# Locating the strain along [0001] under uniaxial stress that yields a desired density for SrCd2As2 (P-3m1)

The aim is a density of 5.881 g/cm³ (tolerance 0.006 g/cm³) for SrCd2As2 (P-3m1), to be reached by varying the strain along [0001] under uniaxial stress. Calculations use TPSS in VASP 6.6.1. Runs can be carried out only at -0.8, 0, +0.8 and +1.6 %, with no intermediate settings.

At 0 %, the initial calculation yields 5.869 g/cm³. The value obtained so far is too low. It is known that stretching a crystal usually lowers its density, so the search moves to -0.8 % and obtains 5.897 g/cm³. No available setting meets the tolerance. The target 5.881 g/cm³ falls between the results for -0.8 % and 0 %, of which 0 % comes closest at 5.869 g/cm³, and a straight line between them reaches the target near -0.34 %.